This search looked for a crystal among 12 crystals that contain antimony whose volume per atom was 11.9 Å³ to within 0.6 Å³. Each candidate was calculated separately with PBEsol in the unnamed plane-wave code.

Each candidate is listed below with its mean atomic mass, which was known before the search.

```
candidate    structure  mean atomic mass (u)
HgSb       zinc blende                 161.2
Ga8Sb5P3           R3m                  78.7
NiSb         NiAs type                  90.2
InSb            I4/mmm                 118.3
SnSb         rock salt                 120.2
GaSb3           I4/mmm                 108.8
Sr2GaSbO6        Fm-3m                  46.3
HgSb              Imm2                 161.2
InSb         CsCl type                 118.3
NbSb          wurtzite                 107.3
GeSbTe3            R3m                 115.4
Ga8Sb3P5         I-4m2                  67.4
```

Earlier results for crystals that contain antimony showed that those with a higher mean atomic mass mostly had a larger volume per atom. This guided the choice of candidates.

1. Starting with SnSb, the result was 28.2 Å³.
2. Being too high, the value called for a crystal with a lower mean atomic mass. Sr2GaSbO6, at 46.3 u, was chosen and gave 12.2 Å³.

Sr2GaSbO6 met the target with 12.2 Å³, after two runs.